This search covers 8 crystals of three elements. The aim is a longitudinal speed of sound of 2.54 km/s, with a tolerance of 0.10 km/s, and the longitudinal speed of sound is computed with MACE-MPA-0 in MACE for one candidate at a time.

The candidates and their known mean atomic mass are listed in the table.

| candidate | mean atomic mass (u) |
|---|---|
| TiWC (P3m1) | 81.2 |
| Na2SnBi5 (I4/mmm) | 151.2 |
| LuSc2N3 (Immm) | 51.2 |
| SrMnSn2 (I4/mmm) | 95.0 |
| Ca3SnSe4 (Pmmm) | 69.4 |
| TiNbRu2 (Heusler) | 85.7 |
| Mg2TeSe (R3m) | 63.8 |
| AlCu2Au (Pmmm) | 87.8 |

For crystals of three elements, previous results suggest that the mean atomic mass and the longitudinal speed of sound tend to move in opposite directions: a higher mean atomic mass mostly means a lower longitudinal speed of sound. The search makes use of this. For the first candidate, TiNbRu2, the result is 5.34 km/s. The result is above the target, which points to a crystal with a higher mean atomic mass. Next is Na2SnBi5 (151.2 u), giving 2.58 km/s. With this value inside the tolerance, the search is complete and this crystal is the answer.